Screening sheets that contain vanadium for a target work function

The question is which of 11 sheets that contain vanadium has a work function of 6.104 eV, within 0.050 eV. The work function is calculated for one candidate at a time with rev-vdW-DF2 in VASP.

From earlier calculations, mean nearest-neighbour distance is available for every candidate and is given in the table below.

<table>
<tr><th>candidate</th><th>form</th><th>mean nearest-neighbour distance (Å)</th></tr>
<tr><td>VTe2</td><td>turned 180°, Te over a hollow</td><td>2.70</td></tr>
<tr><td>VCl3</td><td>single layer</td><td>2.37</td></tr>
<tr><td>VFe2Se4</td><td>2 layers</td><td>2.46</td></tr>
<tr><td>VS2</td><td>single layer</td><td>2.35</td></tr>
<tr><td>VMoTe4</td><td>2 layers</td><td>2.69</td></tr>
<tr><td>VGe2As</td><td>2 layers</td><td>2.50</td></tr>
<tr><td>VBr3</td><td>2 layers</td><td>2.53</td></tr>
<tr><td>VMoS4</td><td>single layer</td><td>2.36</td></tr>
<tr><td>HfVTe2S2</td><td>2 layers</td><td>2.55</td></tr>
<tr><td>VWS4</td><td>single layer</td><td>2.37</td></tr>
<tr><td>VWMoS6</td><td>single layer</td><td>2.38</td></tr>
</table>

Earlier results for sheets that contain vanadium indicate that those with a larger mean nearest-neighbour distance mostly have a smaller work function, and the choice was guided by this. A first calculation for VMoTe4 yields 5.167 eV. The value is too low. A candidate with a smaller mean nearest-neighbour distance, VFe2Se4 at 2.46 Å, was calculated next and yields 4.957 eV. The rule of thumb fails for VFe2Se4, whose result is further from the target. This shows that mean nearest-neighbour distance is not the whole story, and the search continues. To bring the result up, VS2 was tried, having a smaller mean nearest-neighbour distance of 2.35 Å. It gives 6.123 eV. This is therefore the crystal that was being looked for, with the target of 6.104 eV met within tolerance.